Calculations with PBE in SIESTA serve to find the biaxial strain in the (0001) plane that brings the in-plane stress of Zr2Ti2VN5 (R-3m) to -4.0 GPa, to within 0.7 GPa. Calculations are available only at -1.6, -0.8, +0.8 and +1.6 %, so the answer must be chosen from these settings.

In the first run, at -1.6 %, the value obtained is -7.8 GPa.

It is known that more stretching needs more tensile stress. The present value is too low, so the search moves to -0.8 % and obtains -3.8 GPa.

With this result inside the tolerance, the search stops.